This search determines the pressure that brings the volume per atom of GePb5C4 (R3m) to 18.60 Å³ (tolerance 0.06 Å³). Each run is an LDA calculation in CP2K 2026.2. Runs are available only at 0, 1.5, 3 and 6 GPa.

A first calculation at 0 GPa yields 19.21 Å³. The current value is too high, and pressure lowers the volume per atom. This points to 1.5 GPa as the next setting. It gives 18.89 Å³. From the last two runs, a straight line places the target at roughly 2.9 GPa, so the nearest available setting, 3 GPa, is run next and gives 18.60 Å³. The result matches the target of 18.60 Å³ within the tolerance, so the search stops after three runs.